We searched for the pressure that brought the minimum direct gap of HC2 (P2_1/c) to 2.43 eV, within 0.01 eV, using rVV10 calculations in the unnamed code. Runs were limited to 0, 2, 4 and 6 GPa, and the answer was sought among these settings only.

Starting at 6 GPa, the calculation returned 2.17 eV. The opening run sat at one end of the range of settings, and its result was too low. That left settings on one side only, and the run at 2 GPa that followed gave 2.30 eV. The last step went the right way but not far enough, so the next run was made further on, at 0 GPa. It gave 2.43 eV. The value fell within the tolerance around the target of 2.43 eV, which ended the search.